The target is a mean nearest-neighbour distance of 2.2748 Å for YSc2InN4 (R-3m), within 0.0009 Å. To find the strain along [0001] under uniaxial stress that gives it, runs with PBEsol in Quantum ESPRESSO were made. For this search, the permitted settings are -3.6, -2.4, -1.2 and 0 % and no others.

A first run at 0 % results in 2.2813 Å. So far the value is too high. Since stretching a crystal usually moves its atoms apart, the next setting lies on the side that corrects this, and −1.2 % gives 2.2765 Å. Right direction, not far enough. Going further, to −2.4 %, gives 2.2720 Å. No setting reaches the target. The results for the neighbouring settings −2.4 % and −1.2 % lie on either side of 2.2748 Å, but neither is within the tolerance. Closest is −1.2 %, at 2.2765 Å. A straight line between the two results crosses 2.2748 Å at about −1.7 %.